To find out which biaxial strain in the (001) plane brought the volume per atom of ZnO2 (Pa-3) to 9.94 Å³ (within 0.02 Å³), I did a series of calculations in the unnamed code with PBEsol. I was limited to runs at 0, +1, +2 and +3 %, so no intermediate settings were tried.

Starting at 0 %, I got 9.62 Å³.
With the result too low, I used the fact that stretching a crystal usually gives it more volume to pick the side of the next step. +2 % gave 9.83 Å³.
A linear estimate from the previous two points gave about +3.0 %. I ran the nearest available setting, +3 %, which gave 9.94 Å³.
That was within the tolerance of the target, so the search stopped there.